Goal: find the pressure that gives KInPd (half-Heusler) a mean nearest-neighbour distance of 3.03 Å, to within 0.01 Å. Method: CHGNet 0.3.0 in the chgnet package. Only 0, 1.5, 3 and 4.5 GPa can be used as settings.

Starting at 3 GPa gives 2.95 Å. We try 0 GPa next, because the value is too low and pressure usually brings the atoms closer together. The run gives 3.02 Å. The result lies within the tolerance, so the search is over.